### Matching a wanted c-axis thermal expansion coefficient at 300 K across crystals that contain phosphorus

Which of 8 crystals that contain phosphorus reaches a c-axis thermal expansion coefficient at 300 K of 18.51 ×10⁻⁶/K, within 0.70 ×10⁻⁶/K? To answer this, the c-axis thermal expansion coefficient at 300 K is computed with PBEsol in Quantum ESPRESSO 7.5 for one candidate at a time.

As a starting point, the workflow draws on earlier calculations of the Debye temperature, listed here for every candidate.

```
candidate  structure  elastic Debye temperature (K)
WP           WC type                          474.4
NaZnP         P4/nmm                          355.3
Ca2PBr          R-3m                          310.9
Y2AsPO8        I-4m2                          511.8
YPO4        I4_1/amd                          561.1
Ga2AsP         P-4m2                          376.9
AlBP2            R3m                          689.6
AlBP2          P-4m2                          701.8
```

Since, among crystals that contain phosphorus, the c-axis thermal expansion coefficient at 300 K has mostly been smaller where the Debye temperature is higher, the workflow takes this into account when choosing the next candidate. Starting the search, YPO4 is calculated first and gives 5.04 ×10⁻⁶/K. The result falls short of the target, so the search moves to NaZnP, whose Debye temperature of 355.3 K is lower. It gives 21.64 ×10⁻⁶/K. From the last two points, a linear estimate suggests a Debye temperature of roughly 394.1 K. The candidate nearest to this is Ga2AsP, with 376.9 K, and its result is 5.62 ×10⁻⁶/K. No crystal found in the search reaches 18.51 ×10⁻⁶/K, and the workflow therefore closes after three runs. Following the rule used to choose candidates, and in light of the values already computed, the Debye temperature of the wanted crystal is expected to lie between 355.3 K and 376.9 K. None of the untried candidates does, so the search ends with NaZnP's 21.64 ×10⁻⁶/K as the closest result.